Aim of these runs: find the pressure at which the minimum optical phonon frequency of Ir (hcp) comes to 132.4 cm⁻¹ within 0.6 cm⁻¹. Method: r2SCAN, program: VASP 6.6.1. I can only run the calculations at 0, 5, 10, 15 and 20 GPa.

The first setting I try is 0 GPa. Result: 123.7 cm⁻¹. Result of the first run too low, and that run used the extreme setting at its end of the range. So I can only move one way. 10 GPa gives 129.7 cm⁻¹. A straight line through the last two runs reaches the target at about 14.5 GPa. The nearest available setting is 15 GPa, which gives 132.5 cm⁻¹. The result matches the target of 132.4 cm⁻¹ closely enough, so I end the search.

Below is each run from the steps above, kept in the order I carried them out.

```
pressure (GPa)	min. optical phonon at Γ (cm⁻¹)
0	123.7
10	129.7
15	132.5
```